The bulk modulus of crystals that contain scandium: selecting a candidate with a desired value

The search covers 9 crystals that contain scandium, of which one with a bulk modulus of 186.7 GPa, to within 4.0 GPa, is required. Each candidate is calculated individually with PET-OMAD-S in UPET. Earlier calculations provide the mean nearest-neighbour distance for every candidate, as given in the following table.

```
candidate           mean nearest-neighbour distance (Å)
Y6ScAlN8 (R-3m)                                    2.34
ScAl3 (Cu3Au type)                                 2.88
Sc2ZrAs2Se2 (Pmmm)                                 2.67
ScB2C2 (P4/mbm)                                    1.71
Y2Sc2AlN5 (R3m)                                    2.25
Sc10GaInN12 (C2/m)                                 2.21
Sc4SeS3 (Pm-3m)                                    2.61
Sc2GeS4 (Cccm)                                     2.55
Lu2ScZn9 (P-3m1)                                   2.85
```

For crystals that contain scandium, earlier results suggest that a larger mean nearest-neighbour distance usually accompanies a lower bulk modulus, and the candidates are chosen with this in mind.

1. For Y6ScAlN8, the first candidate, the calculation yields 174.0 GPa.
2. Since the value falls short of the target, the next candidate should have a smaller mean nearest-neighbour distance. The choice falls on Sc10GaInN12 (2.21 Å), which gives 195.8 GPa.
3. A straight line through the last two results places the target at a mean nearest-neighbour distance of about 2.26 Å. Of the remaining candidates, Y2Sc2AlN5 comes closest, with 2.25 Å, and gives 188.4 GPa.

With this value, the crystal meets the target of 186.7 GPa and the search is complete after three runs.